The band gap of SiGe3O8 (P2/m) depends on the biaxial strain in the (010) plane. We seek the setting that gives 3.720 eV, within 0.010 eV, using calculations with HSE06@PBE in GPAW. It should be mentioned that the crystal structures had been relaxed with PBEsol before these values were calculated. Calculations are available only at the following settings: 0, +0.8, +1.6 and +2.4 %.

A first calculation at 0 % gives a value of 3.993 eV. The first run was made at the extreme setting, and the value obtained is too high. Only settings on one side remain, so +0.8 % is taken next. It gives 3.893 eV. A linear estimate from the last two results places the target near +2.18 %. We therefore run at +2.4 %, the nearest setting available, and obtain 3.727 eV. This lies within the tolerance of the target, and the search ends here after three runs.